The question is at which biaxial strain in the (010) plane the strain normal to the plane of BiSBr (Pnma) equals -1.1 %, to within 0.1 %. It is answered by PBE+D3(BJ) calculations carried out in CP2K. Runs are available only at the following settings: -2, -1, +1 and +2 %.

Run 1, at -1 %: 0.7 %.

The current result is too high. It is known that a crystal that is stretched in a plane usually gets thinner across it. Accordingly, +2 % is chosen next. Result: -1.1 %.

The result agrees with the target of -1.1 % within the tolerance. The search is complete after two runs.